The question was at which biaxial strain in the (100) plane the mean nearest-neighbour distance of NaSb (P2_1/c) reaches 3.0137 Å, to within 0.0020 Å. I've tried to answer it with r2SCAN calculations in the unnamed code. The set-up only allows runs at -2.4, -1.6, -0.8 and 0 %, so I can't check any intermediate values.

The first run, at −1.6 %, gave 3.0267 Å.

Because stretching a crystal usually moves its atoms apart, a value that is too high tells you which side of the range to search. I therefore went to −2.4 % and got 3.0129 Å.

That falls within the tolerance, so no further runs were needed.